## Finding the volume per atom that gives Ni (bcc) a chosen pressure

The goal here is to find the volume per atom at which Ni (bcc) has a pressure of −10 GPa, within 2 GPa. We answer this with revPBE, using VASP 6.6.1. Calculations are available at 10.262, 10.708, 11.154, 11.6 and 12.493 Å³ and at no other settings.

The first run, at 10.262 Å³, gives 18 GPa. We know that a smaller volume means a higher pressure. With the current value too high, this points to 11.154 Å³ as the next setting, which gives 0 GPa.

If we draw a straight line through the last two results, it meets the target at roughly 11.65 Å³. We use the closest setting, 11.6 Å³, and obtain −6 GPa. The direction is right and the step too small. The next run, at 12.493 Å³, gives −15 GPa. Here the search stops without success. The results for the neighbouring settings 11.6 Å³ and 12.493 Å³ fall on opposite sides of −10 GPa, and both miss the tolerance. The closer one is 11.6 Å³, at −6 GPa. A straight-line estimate between them gives about 12.00 Å³.